## In2TeC (R3m): finding the biaxial strain in the (0001) plane that gives the wanted strain normal to the plane

I looked for the biaxial strain in the (0001) plane that gives In2TeC (R3m) a strain normal to the plane of -0.92 %, allowing 0.10 % either way. The calculations use PBE in VASP 6.6.1. The available runs cover -2, -1, +1 and +2 % and nothing in between.

At +1 % the result is -0.50 %. With the value too high, I used what is known from physics: a crystal that is stretched in a plane usually gets thinner across it. That pointed me to +2 %, and the run gave -0.99 %. This lies close enough to the target of -0.92 %, and I stopped after two runs. An interpolation between the runs puts exactly -0.92 % at about +1.86 %.